Aim: find among 15 crystals that contain aluminium one whose band gap is 5.7 eV, within 0.2 eV. Candidates are run one by one with HSE06@PBE in GPAW 26.7.0. The geometries used here come from an earlier relaxation with PBEsol.

The mean atomic mass of every candidate is already known and is listed below.

```
candidate    structure  mean atomic mass (u)
Al2Ga2AsP3          Cm                  45.2
Al2O3           P3_121                  20.4
Al2SiO5           C2/c                  20.3
Al7InN8           P3m1                  26.0
AlAuF4            Cmmm                  50.0
AlIn3AsP3           Cm                  67.4
Al2Ga3P5          Imm2                  41.8
InAlN2           P-6m2                  42.5
Al2InAs3          Imm2                  65.6
Al2AsP             R3m                  40.0
SrLiAl2InP4      P-42m                  43.0
Al4GaP5            I-4                  33.3
Al3GaSb4         I-42m                  79.7
AlAuO2        P6_3/mmc                  64.0
YAlO3             R-3c                  32.8
```

The choice is steered by earlier results for crystals that contain aluminium, in which mean atomic mass and band gap mostly move in opposite directions, a higher mean atomic mass going with a smaller band gap.

Starting with AlAuF4: 1.9 eV.

Since that is too low, Al2SiO5 is run next for its lower mean atomic mass (20.3 u). It gives 7.8 eV.

By a linear estimate the target sits at a mean atomic mass of about 30.9 u, so the next candidate is YAlO3, with 32.8 u, the nearest of those left. Result: 7.1 eV.

Too high. Moving to a higher mean atomic mass, we try Al2Ga2AsP3 (45.2 u), which gives 2.2 eV.

Linear estimate from the last two results: a mean atomic mass of about 36.3 u. The closest remaining candidate is Al4GaP5, at 33.3 u, which gives 2.3 eV.

Search closed without a match. On the results so far and the rule guiding the search, the crystal sought should have a mean atomic mass between 32.8 u and 33.3 u, but none of the untried candidates falls in that range. The nearest result was that of YAlO3, at 7.1 eV.